Which pressure gives Si5Ge3Sn2 (R3m) a volume per atom of 22.17 Å³, within 0.03 Å³? Runs with LDA in CP2K are used to find it. Runs are available only at 0, 0.5, 1 and 2 GPa.

At 0 GPa, the first run gives 22.46 Å³. The last result was too high. The next setting was chosen on the side indicated by a known effect. That effect is that pressure lowers the volume per atom. With 0.5 GPa, the value is 22.31 Å³. A straight line through the last two results meets the target near 0.97 GPa. The run at 1 GPa gives 22.16 Å³. This value lies close enough to the target of 22.17 Å³. The search is complete.